The aim is to find, among 8 films with (100) faces, one with an electron affinity of 4.0 eV (tolerance 0.1 eV). Candidates are calculated one by one using r2SCAN in VASP. The crystal structures had been relaxed beforehand with PBEsol, not with the method used for these calculations. The candidates and their band gaps, as obtained in earlier calculations, are as follows:

<table>
<tr><th>candidate</th><th>crystal structure</th><th>film</th><th>band gap (eV)</th></tr>
<tr><td>CdPb3Te4(100)</td><td>C2/m</td><td>14.6 Å</td><td>1.047</td></tr>
<tr><td>Mg2CdO3(100)</td><td>C2/m</td><td>19.8 Å</td><td>2.285</td></tr>
<tr><td>HfO2(100)</td><td>–</td><td>12 Å, O at the surface</td><td>4.562</td></tr>
<tr><td>Sc2GeTe4(100)</td><td>I-4m2</td><td>14.6 Å</td><td>0.645</td></tr>
<tr><td>La2Si3N4O3(100)</td><td>P-42_1m</td><td>11.7 Å</td><td>2.281</td></tr>
<tr><td>GaInAs2(100)</td><td>–</td><td>12 Å, As at the surface</td><td>1.299</td></tr>
<tr><td>Ag2GeS3(100)</td><td>Cmc2_1</td><td>17.5 Å</td><td>1.254</td></tr>
<tr><td>Cd2HgSe2S(100)</td><td>Imm2</td><td>4.3 Å</td><td>1.837</td></tr>
</table>

For films with (100) faces, earlier results link a larger band gap to a smaller electron affinity in most cases, so candidates were chosen with this in mind. The search begins with Ag2GeS3(100), whose electron affinity comes out at 4.5 eV. The value is above the target, so Cd2HgSe2S(100) is chosen for its larger band gap of 1.837 eV. Its result is 4.0 eV. As this is close enough to the target of 4.0 eV, no further crystals were examined.